## How to find the share of Zn replaced by Cd that gives LiZnP (half-Heusler) a wanted band gap

Here we search for the share of Zn replaced by Cd that gives LiZnP (half-Heusler) a band gap of 0.60 eV, with a tolerance of 0.04 eV, by running PBE calculations in VASP. Runs are available at 0, 25, 50, 75 and 100 % and at no other settings.

The first run, at 25 %, gives 1.23 eV.

We are above the target, so we need a second point to see the trend. At 50 % we get 0.95 eV.

A linear estimate from the last two runs points to about 81 %. The nearest setting available is 75 %, and there the result is 0.79 eV.

We are closer but not there yet. A run further on, at 100 %, gives 0.59 eV.

This result is close enough to the target, so the search stops after four runs.

Interpolated between the runs, the setting for exactly 0.60 eV is about 98.8 %.